## Worked example: a target maximum zone-centre phonon frequency without LO shift among crystals that contain potassium

Task: search 8 crystals that contain potassium for a maximum zone-centre phonon frequency without LO shift of 233.9 cm⁻¹ within 10.0 cm⁻¹, running r2SCAN in GPAW for one candidate at a time. Below, volume per atom for each candidate, taken from earlier calculations.

```
candidate         structure  volume per atom (Å³)
KMgP                 P4/nmm                24.880
KMgBi                P4/nmm                33.589
KNbH3      cubic perovskite                12.378
K3Sb               P6_3/mmc                42.633
K2PdCl4              P4/mmm                29.031
KAg2PS4               I-42m                22.659
CsKMgTe2              P-4m2                41.880
KNaSe                P4/nmm                31.424
```

Earlier results for crystals that contain potassium show volume per atom and maximum zone-centre phonon frequency without LO shift mostly moving in opposite directions: a larger volume per atom, a lower maximum zone-centre phonon frequency without LO shift. The next candidate is chosen accordingly.

Calculating KMgP first yields a maximum zone-centre phonon frequency without LO shift of 348.2 cm⁻¹. Since the value is too high, K2PdCl4 follows, its volume per atom being larger at 29.031 Å³. It yields 319.8 cm⁻¹. By a straight line through the last two points, the target needs a volume per atom near 41.586 Å³. CsKMgTe2, with 41.880 Å³, is closest among the rest and yields 230.8 cm⁻¹. The search ends here: this crystal is the one sought, after three runs.